We have 13 crystals of space group R3m. We want one with a minimum optical phonon frequency of 22.79 cm⁻¹, give or take 2.00 cm⁻¹. Each candidate is calculated in turn with MACE-MPA-0+D3(BJ) in MACE. The bulk modulus of every candidate is known from earlier calculations. Here they are.

```
candidate   bulk modulus (GPa)
NbAg3Te3Se               26.25
MoTeSe                   53.09
NbCu3Te3Se               33.41
Ga2TeSe                  32.11
BaYbPI                   39.42
Mg2Zn5O7                134.46
CdHgSeS                  49.82
AlInCdO4                150.77
InSbTe2Se                30.15
ScZn3InO6               138.57
InSbSe3                  38.23
NbAu3Te3Se               31.87
Li3NbTe3Se               15.03
```

Earlier results on crystals of space group R3m help here. Where the bulk modulus is higher, the minimum optical phonon frequency is mostly higher. The next candidate is chosen on this basis. The first candidate is AlInCdO4. Its minimum optical phonon frequency comes out as 70.78 cm⁻¹. The result is too high. MoTeSe has a lower bulk modulus, namely 53.09 GPa. It comes out at 126.33 cm⁻¹. The result for MoTeSe moved away from the target, against the rule of thumb. So the bulk modulus is not all that counts. The search continues. We are above the target. We pick a crystal with a lower bulk modulus. That is Li3NbTe3Se, with 15.03 GPa, and it gives 23.03 cm⁻¹. This is the crystal we were looking for. Its result matches the target, 22.79 cm⁻¹.